## Minimum optical phonon frequency of crystals of space group Pmn2_1: screening for a target value

A crystal with a minimum optical phonon frequency of 18.61 cm⁻¹ (tolerance 3.00 cm⁻¹) is sought among 15 crystals of space group Pmn2_1. Each candidate is calculated in turn, using PET-OMat-S in UPET 0.3.1.

The table below lists the bulk modulus for each candidate, as obtained in earlier calculations.

| candidate | bulk modulus (GPa) |
|---|---|
| ZrCoSi2 | 157 |
| Ga4CdAu | 47 |
| TiAlPdAs | 105 |
| MnFeNi2P2 | 181 |
| NiPdSn2 | 98 |
| V3O2F4 | 119 |
| InNiPdSb | 90 |
| PtIrSiGe | 180 |
| Cr2AsP | 106 |
| CoPdGe2 | 138 |
| MgCuSe2 | 53 |
| TiNiGePb | 65 |
| MgCoO2 | 124 |
| HfPtSi2 | 158 |
| ZrTiPt2Si2 | 184 |

Among crystals of space group Pmn2_1, earlier results indicate that a higher bulk modulus mostly goes with a higher minimum optical phonon frequency. The choice of candidates was guided by this.

TiNiGePb is calculated first: 53.47 cm⁻¹. The value exceeds the target. A lower bulk modulus is chosen, that of Ga4CdAu (47 GPa), giving 16.69 cm⁻¹. The crystal sought is therefore this one. No further candidates were examined.